# Selecting from crystals that contain bismuth by band gap

Task: among 15 crystals that contain bismuth, identify one whose band gap is 2.8 eV to within 0.1 eV. The band gap is obtained with LDA calculations in CP2K, one crystal at a time. Before these calculations, the structures were relaxed with r2SCAN. Known values of mean atomic mass for the candidates:

\begin{tabular}{lr}
\hline
candidate & mean atomic mass (u) \\
\hline
V2Fe2BiSb (P-4m2) & 90.72 \\
Al3InBi3As (Cm) & 112.20 \\
GaBiTeS2 (Imm2) & 94.08 \\
LaAl2BiO6 (P4/nbm) & 49.78 \\
La3Al4BiO12 (Im-3m) & 46.28 \\
Zr3Bi (P6\_3/mmc) & 120.66 \\
GeBi2Te4 (I-4m2) & 143.00 \\
Cr3NiBi4 (P-3m1) & 131.33 \\
Zr6GeBi2 (P-62m) & 115.33 \\
LaAl2BiO6 (I-42m) & 49.78 \\
Bi2IBrO2 (Pmn2\_1) & 109.46 \\
NaTi2BiO6 (C2/m) & 42.37 \\
LaYSc3BiO9 (Cm) & 47.71 \\
AlBiO3 (R3c) & 56.79 \\
Rb2AgBiCl6 (Fm-3m) & 70.05 \\
\hline
\end{tabular}

For crystals that contain bismuth, earlier results show the band gap is mostly smaller where the mean atomic mass is higher. That points the way.

1. First, Rb2AgBiCl6: 1.4 eV.
2. Too low, so NaTi2BiO6 is tried next, with its lower mean atomic mass of 42.37 u. Result: 2.8 eV.

This is the crystal we were looking for, so the search ends here.